The problem is to find which of 10 crystals of space group P2_1/c has a formation energy of −2.7178 eV/atom, within 0.1000 eV/atom. The formation energy is calculated with PBEsol in GPAW 26.7.0, for one candidate at a time.

The mean atomic mass of each candidate is already known and is listed below.

| candidate | mean atomic mass (u) |
|---|---|
| CoSb2 | 100.8 |
| TiWO4 | 49.3 |
| RhAs2 | 84.3 |
| GeSnSe4 | 84.5 |
| SnSe2O6 | 41.4 |
| SrMgO4 | 29.3 |
| IrAs2 | 114.0 |
| LuPO4 | 45.0 |
| TiO2 | 26.6 |
| BaLa2ZrO6 | 60.2 |

The choice is guided by a tendency seen in earlier results for crystals of space group P2_1/c: a higher mean atomic mass mostly goes with a higher formation energy.

The search starts at SnSe2O6, whose calculated formation energy is −1.1029 eV/atom.

This is too high, so a crystal with a lower mean atomic mass is taken next: TiO2, with a mean atomic mass of 26.6 u. It gives −3.0859 eV/atom.

A linear estimate from the last two results places the target near a mean atomic mass of 29.3 u. The closest remaining candidate is SrMgO4, with 29.3 u. It yields −1.8090 eV/atom.

The closest result of the search was −3.0859 eV/atom, obtained for TiO2. It does not complete the exercise, however. The rule applied throughout, combined with the results so far, confines the wanted mean atomic mass to the interval from 26.6 u to 29.3 u, and no untried candidate has a value there. After three runs, the search is ended without a crystal being found.